## Finding the share of Ga replaced by In at which Ga2SbAs (P3m1) reaches a target lattice parameter c

This search varies the share of Ga replaced by In for Ga2SbAs (P3m1) until its lattice parameter c comes within 0.02 Å of 7.27 Å. Each run uses PBE in VASP 6.6.1. Runs are possible only at 0, 25, 50, 75 and 100 %.

The first try uses 100 % and yields 7.45 Å. The opening run takes an extreme setting. Its value comes out too high, so only the settings on one side stay in play. Next is 75 %, which gives 7.33 Å. The direction is right, but the step is too short. At 25 %, the value becomes 7.12 Å. The linear estimate from the last two runs is about 61 %. We run at 50 %, the closest available setting, and get 7.26 Å. This lies within the tolerance, so the search ends after four runs.